Screening germanium-doped crystals that contain phosphorus for a chosen substitution energy

In this section I try to find which of 10 germanium-doped crystals that contain phosphorus has a substitution energy of 2.05 eV to within 0.04 eV, calculating the substitution energy of one candidate after another with PBEsol in the unnamed plane-wave code. The table below gives the change in volume per atom for each candidate, taken from earlier calculations.

```
candidate	crystal structure	defect	change in volume (%)
Cu4SnP10	R3m	Ge-doped, cell of 30 atoms	-0.3
Mg2InPN4	Pmn2_1	Ge-doped, cell of 64 atoms	-0.5
In3As2P	Pmm2	Ge-doped, cell of 24 atoms	0.7
Al4PN3	P3m1	Ge-doped, cell of 32 atoms	-0.1
GaAlP2	Pmc2_1	Ge-doped, cell of 32 atoms	0.8
CdSiP2	I-42d	Ge-doped, cell of 40 atoms	0.1
AlIn3P4	P-43m	Ge-doped, cell of 32 atoms	0.8
Na4HgP2	R-3m	Ge-doped, cell of 28 atoms	1.4
Ga2In5As5P2	R3m	Ge-doped, cell of 42 atoms	0.6
Zn2PN3	Cmc2_1	Ge-doped, cell of 36 atoms	1.8
```

Among germanium-doped crystals that contain phosphorus, previous results suggest that when the change in volume per atom is larger, the substitution energy is mostly higher too, so this relation was used to select candidates.

The first candidate is Ge-doped Mg2InPN4, whose substitution energy comes out as 1.00 eV.

As this is too low, a crystal with a larger change in volume per atom was needed, so Ge-doped GaAlP2 (change in volume per atom of 0.8 %) came next and gave 2.04 eV.

This meets the target of 2.05 eV within the tolerance, so the search ends with this crystal after two runs.